Calculations with PBEsol in Quantum ESPRESSO are used to find out at which biaxial strain in the (001) plane the elastic constant C33 of Zn2TeSe (P-4m2) equals 98.6 GPa, to within 1.0 GPa. Calculations are possible at -3.6, -2.4, -1.2 and 0 %. Settings in between these values are not covered.

Starting at −2.4 %, the calculation returns 91.4 GPa. The result lies below the target. With only one run, the direction is not yet known, so the next run is placed at −3.6 %. It gives 98.1 GPa. The search is complete after two runs, because this value is within the tolerance.